### A target volume per atom among crystals of space group R-3c that contain oxygen

For a set of 13 crystals of space group R-3c that contain oxygen, the task is to find one with a volume per atom of 8.954 Å³, within 0.200 Å³. Candidates are calculated one by one with r2SCAN in the unnamed plane-wave code. The candidates and their known mean atomic masses are listed in the table.

| candidate | mean atomic mass (u) |
|---|---|
| LaGaO3 | 51.3 |
| LaInO3 | 60.3 |
| MnCO3 | 23.0 |
| Rh2O3 | 50.8 |
| Cs6Br3ClO | 99.0 |
| LaAlO3 | 42.8 |
| LiBiO3 | 52.8 |
| TaHO3 | 46.0 |
| Zr3O2 | 61.1 |
| ScBO3 | 20.8 |
| NiCO3 | 23.7 |
| Ti2O3 | 28.7 |
| TeO3 | 43.9 |

Earlier results for crystals of space group R-3c that contain oxygen show that those with a higher mean atomic mass mostly have a larger volume per atom. This was used to guide the choice of the next candidate.

For the first candidate, TeO3, the result is 11.539 Å³. Because this is too high, we move to a lower mean atomic mass and calculate Ti2O3, whose mean atomic mass is 28.7 u. This gives 10.313 Å³. Since the value is too high, the next candidate is NiCO3, with a lower mean atomic mass of 23.7 u. Its result is 8.917 Å³. This is within the tolerance, and the search ended after three runs with this crystal.